**How to pick, from crystals that contain hafnium, a crystal with a given shear modulus**

In this example we have 9 crystals that contain hafnium and want to find one whose shear modulus is 33.11 GPa, within 2.00 GPa. The shear modulus is calculated for one candidate at a time, using MACE-MPA-0 in MACE.

For each candidate we also know the volume per atom from previous calculations. These values are collected in the following table.

```
candidate	structure	volume per atom (Å³)
Hf2VRu	P4/mmm	17.590
Zr2HfTi3N6	Cm	10.861
La4ZrHf2O12	R-3	13.899
HfTi2N2O	I4mm	10.648
ZrHfTa2O8	Pm	11.082
HfWSiGe	Pmmm	16.415
Mg2HfSiO6	Cc	11.636
Hf3WO8	Cmmm	12.712
Zr3HfS8	Pm	20.813
```

Earlier work on crystals that contain hafnium shows a trend that helps here, since a larger volume per atom tends to come with a lower shear modulus. Following this trend, we can pick the next candidate more sensibly. The first candidate is ZrHfTa2O8, and the calculation gives a shear modulus of 71.17 GPa. This is too high, so we next try a crystal with a larger volume per atom: HfWSiGe, whose volume per atom is 16.415 Å³. It gives 59.61 GPa. Since the result is too high, the next candidate should have a larger volume per atom. Zr3HfS8, at 20.813 Å³, gives 33.74 GPa. That is close enough to 33.11 GPa, which makes this crystal the one we wanted. We needed three runs to find it.